### ScVGaAs (Pmn2_1): pressure required for a specified density

Calculations with PBEsol in VASP are used to find the pressure at which ScVGaAs (Pmn2_1) has a density of 6.546 g/cm³, within 0.030 g/cm³. Calculations can be performed at 0, 4, 8, 12 and 16 GPa only.

At 16 GPa, the first run yields 6.875 g/cm³. It is known that pressure raises the density. As the value so far is too high, 12 GPa is the appropriate next setting. It yields 6.724 g/cm³. The linear estimate from the last two runs is about 7.3 GPa. The run at 8 GPa, the closest available setting, gives 6.563 g/cm³. That lies within the tolerance, which ends the search.